So here's the problem: of 9 crystals of space group Pm, which one has a formation energy of -0.474 eV/atom, to within 0.020 eV/atom? We'll compute the formation energy one candidate at a time, with MACE-MPA-0 in MACE 0.3.16. Earlier calculations give us the volume per atom for each candidate. They are collected here:

```
candidate     volume per atom (Å³)
Si3Ge3N8                    11.581
Si3Ge3P8                    21.583
Pd2Pt2Si3Ge                 15.367
PtIrSi                      14.413
CoPtSi                      12.986
AlGa2InSb4                  31.282
VPdPt2Si2Ge2                15.572
Sc2AlGa3N6                  10.203
MnCoSb2As2                  18.563
```

So for crystals of space group Pm, the earlier results suggest a rule: when the volume per atom is larger, the formation energy is mostly higher too. We use that to pick candidates.

1. Let's begin with MnCoSb2As2. Its formation energy is -0.150 eV/atom.
2. Since that's too high, we look for a smaller volume per atom. For Si3Ge3N8 the volume per atom is 11.581 Å³, and the result is -0.632 eV/atom.
3. A straight line through the last two results puts the target at a volume per atom of about 13.870 Å³. Of the crystals left, PtIrSi comes nearest with 14.413 Å³, and it gives -0.486 eV/atom.

Since the result is within the tolerance of the target value, this is the crystal we wanted.